**Finding the biaxial strain in the (001) plane that gives Ta (bcc) a chosen density**

Using r2SCAN in the unnamed plane-wave code, we vary the biaxial strain in the (001) plane for Ta (bcc) until its density comes to 16.492 g/cm³, within 0.020 g/cm³. Keep in mind that runs can be done only at 0, +1, +2 and +3 %.

At 0 %, the first result is 16.614 g/cm³. The value so far is too high. Since stretching a crystal usually lowers its density, the next run uses +2 %, which gives 16.362 g/cm³. A straight line through the last two runs reaches the target at about +1.0 %. The nearest available setting is +1 %, which gives 16.483 g/cm³. This meets the target of 16.492 g/cm³ within the tolerance, so no further runs are needed. In total the search took three runs.

The runs described above are listed here in the sequence in which they were done.

```
strain (%)  density (g/cm³)
0                    16.614
2                    16.362
1                    16.483
```